Among 10 crystals of four elements, we look for a degree of spin polarisation near the Fermi level of 99 % within 4 %, calculating one candidate after another with PW91 in VASP. All crystals entered the calculations in structures previously relaxed with PBEsol. The known mean atomic mass of all candidates is listed in the following table.

```
candidate	structure	mean atomic mass (u)
K2MnCuF6	Fm-3m	31.07
RhMoS2O2	Cmmm	49.16
VAlAsN	P3m1	41.71
CaCoAgAs2	I-4m2	71.34
CrRhS2O2	Cmmm	41.84
Mn6ZnSnC2	P4/mmm	53.77
CaCoNiP2	I-4m2	43.93
BaSrRu2O6	Imm2	52.31
HfCoNiSi2	I-4m2	70.46
K2MnAgF6	Fm-3m	35.50
```

Candidates are chosen using a trend seen in earlier results for crystals of four elements. Those with a higher mean atomic mass mostly show a lower degree of spin polarisation near the Fermi level.

We begin with CaCoAgAs2, which gives 47 %.

To raise the value, the next candidate has a lower mean atomic mass. This is BaSrRu2O6 at 52.31 u, giving 7 %.

BaSrRu2O6 did not follow the expected trend: its result lies further from the target. Other factors besides the mean atomic mass matter, and the search continues. To raise the value, the next candidate has a lower mean atomic mass. This is K2MnCuF6 at 31.07 u, giving 100 %.

That meets the target of 99 % within the tolerance. The search ends here, after three runs.